Among 11 films that contain arsenic, we look for one with an ionisation energy of 5.01 eV ± 0.02 eV. Candidates are calculated one by one with PBE in the unnamed code. Known band gaps from earlier calculations, one per candidate:

| candidate | crystal structure | film | band gap (eV) |
|---|---|---|---|
| Al2Ga3AsP4(11-20) | R3m | 7.9 Å | 1.3 |
| Al4SbAsP2(11-20) | R3m | 8.1 Å | 0.9 |
| Ga5AsP4(11-20) | R3m | 3.9 Å | 1.8 |
| GaIn2As2N(100) | Imm2 | 3.9 Å | 1.5 |
| Ga5As4P(11-20) | R3m | 6.0 Å | 0.4 |
| Al3SbAs2(11-20) | P3m1 | 10.3 Å | 0.6 |
| Ga5InAs3P3(10-10) | P31m | 6.0 Å | 1.0 |
| GaIn2As3(11-20) | – | 11 Å, As at the surface | 0.7 |
| Al5As3P2(11-20) | R3m | 8.0 Å | 1.2 |
| AlGaInAs3(010) | Imm2 | 6.2 Å | 0.3 |
| AlInAs2(11-20) | R3m | 4.2 Å | 1.8 |

In earlier results on films that contain arsenic, the ionisation energy was mostly higher for those with a larger band gap. This trend guides the choice.

We begin with Ga5As4P(11-20). Its ionisation energy comes out as 5.08 eV. To bring the value down, the next choice has a smaller band gap: AlGaInAs3(010), with 0.3 eV, giving 5.00 eV. This crystal is the one that was looked for, so the search ends after two runs.